### Selecting one of the crystals of space group Cm that contain tellurium by its band gap

Calculations with PBE+D3 in CP2K were made one candidate at a time to find which of 10 crystals of space group Cm that contain tellurium had a band gap of 1.4 eV, with a tolerance of 0.1 eV. For every candidate, the mean atomic mass had been known beforehand. The values are given below.

| candidate | mean atomic mass (u) |
|---|---|
| Bi4TeSeS4 | 117.07 |
| BiSb3Te6 | 133.99 |
| MgZn3Te4 | 91.36 |
| Bi3SbTe3Se2S | 132.15 |
| MgZnTe2 | 86.22 |
| CuAg2TeS3I | 78.75 |
| Sb4Te3Se2S | 105.98 |
| Zn3CdHg2Te6 | 122.94 |
| Bi3SbTe3Se3 | 136.84 |
| Bi3SbTe3S3 | 122.77 |

The selection was guided by earlier results for crystals of space group Cm that contain tellurium, in which the band gap was mostly smaller where the mean atomic mass was higher.

For Bi3SbTe3Se3, the first candidate, the band gap was 0.3 eV.

The result fell short of the target, and a candidate with a lower mean atomic mass was chosen, MgZnTe2 at 86.22 u. This gave 1.4 eV.

With this, the crystal in question had been found, and the search concluded.